Search among point defects in crystals that contain tungsten for a given change in volume per atom

Task: among 13 point defects in crystals that contain tungsten, find one with a change in volume per atom of 1.2 %, within 0.2 %. Method: optB88-vdW. Program: CP2K 2026.2. One candidate per run.

Table: distance to the site's neighbours for each candidate, from earlier calculations.

| candidate | crystal structure | defect | mean distance to neighbours (Å) |
|---|---|---|---|
| WSeS | P3m1 | 25% As | 2.65 |
| W2Te3S | Pm | 25% Sb | 2.73 |
| TaWMo2Si8 | Pmmm | 6.25% In | 2.76 |
| TiRu5W4 | P4/mmm | 25% Ta | 2.83 |
| NbWSe3S | P3m1 | 16.7% Bi | 3.04 |
| W2TeSe2S | P3m1 | As-doped, cell of 24 atoms | 2.56 |
| TaWSi4 | C2/m | 25% Nb | 2.69 |
| VCrWN3 | P3m1 | 16.7% C | 2.11 |
| NbWTe2S2 | P-6m2 | Re-doped, cell of 24 atoms | 2.45 |
| WMoSe4 | P-6m2 | 25% Sb | 2.90 |
| TaWTeS3 | P3m1 | 16.7% Cl | 2.55 |
| WMoSe3S | P3m1 | Br-doped, cell of 36 atoms | 2.68 |
| WMo3Se3S5 | Pm | As-doped, cell of 24 atoms | 2.57 |

Guide for the search: in earlier results for point defects in crystals that contain tungsten, the change in volume per atom is mostly larger where the distance to the site's neighbours is larger.

1. Re-doped NbWTe2S2 is calculated first. The change in volume per atom is 0.5 %.
2. This is too low. The next choice is TaWTeS3 with 16.7% Cl, whose distance to the site's neighbours is larger, at 2.55 Å. It gives −0.3 %.
3. This step went away from the target, although the rule of thumb said otherwise. So the distance to the site's neighbours does not explain everything. TaWTeS3 with 16.7% Cl is set aside, and the search continues. To bring the value up, a crystal with a larger distance to the site's neighbours is needed. TaWMo2Si8 with 6.25% In, with a distance to the site's neighbours of 2.76 Å, gives 3.0 %.
4. A linear estimate places the target near a distance to the site's neighbours of 2.65 Å. The next candidate is WSeS with 25% As (2.65 Å), the closest of those remaining, with a result of −0.6 %.
5. A straight line through the last two results puts the target at a distance to the site's neighbours of about 2.70 Å. Of the candidates left, TaWSi4 with 25% Nb comes nearest with 2.69 Å, and it gives 1.1 %.

It meets the target of 1.2 % within the tolerance. The search stops after five runs.